To find the pressure for which the lattice parameter a of Rh (fcc) equals 3.82 Å within 0.01 Å, we run a series of GFN1-xTB calculations in tblite. Runs can be carried out at 0, 4, 8 and 12 GPa but not in between or beyond these settings.

The first run, at 0 GPa, gives 3.85 Å. So far the value is too high. Since pressure usually shortens the lattice parameters, the next run moves to the side that this points to, with 8 GPa, and gives 3.80 Å.

A linear estimate through the two most recent results points to about 4.8 GPa. At 4 GPa, the nearest setting available, we get 3.82 Å. This meets the tolerance, and the search ends here, having taken three runs in total.